Screening crystals that contain gallium for a target bulk modulus

The goal is a bulk modulus of 181 GPa, within 6 GPa, among 13 crystals that contain gallium. The candidates are calculated one by one with PBEsol in the unnamed plane-wave code. For each candidate, the mean nearest-neighbour distance is known from earlier work, and the table below summarises it.

| candidate | structure | mean nearest-neighbour distance (Å) |
|---|---|---|
| Sc5GaN6 | C2/m | 2.200 |
| Lu2AlGaB8 | Amm2 | 1.951 |
| GaAu5P | P4/mmm | 2.661 |
| Ga4SiGeS2 | I-4 | 2.395 |
| AlGa4As5 | R3m | 2.451 |
| ScAl3Ga2N6 | Cm | 1.919 |
| AlGa3Sb4 | P-4m2 | 2.649 |
| AlGaSbAs | P3m1 | 2.524 |
| Al2GaIn3N6 | P31m | 1.960 |
| Ga2In5P7 | R3m | 2.467 |
| Ga5Sb3P2 | R3m | 2.470 |
| ScGa2N3 | Imm2 | 1.970 |
| ScGaN2 | P4/mmm | 2.179 |

To pick candidates, we rely on what earlier results for crystals that contain gallium show: those with a larger mean nearest-neighbour distance mostly have a lower bulk modulus.

The first candidate is AlGa4As5, and its bulk modulus comes out as 70 GPa.

Below target. The next choice is ScGa2N3, with a smaller mean nearest-neighbour distance of 1.970 Å. Its result is 170 GPa.

Because the result is too low, we choose ScAl3Ga2N6 next, whose mean nearest-neighbour distance of 1.919 Å is smaller. Its value is 184 GPa.

Since the result agrees with the target value, 181 GPa, within the tolerance, this is the crystal we wanted.